### Finding the biaxial strain in the (0001) plane that gives ZrHf2Se5S (P3m1) the density we want

The question here is at which biaxial strain in the (0001) plane the density of ZrHf2Se5S (P3m1) reaches 6.671 g/cm³, within 0.008 g/cm³. We'll answer it with PBE+D3(BJ) calculations in VASP. Keep in mind that the choices are 0, +0.5, +1 and +1.5 %. We can't do a run at any other setting.

The first run, at 0 %, gives 6.775 g/cm³. We know that stretching a crystal usually lowers its density. With the current value too high, the sensible next step is +1 %, and that gives 6.668 g/cm³. That lands inside the tolerance around the target of 6.671 g/cm³, so we stop. For the record, interpolation between the runs puts exactly 6.671 g/cm³ at about +0.972 %.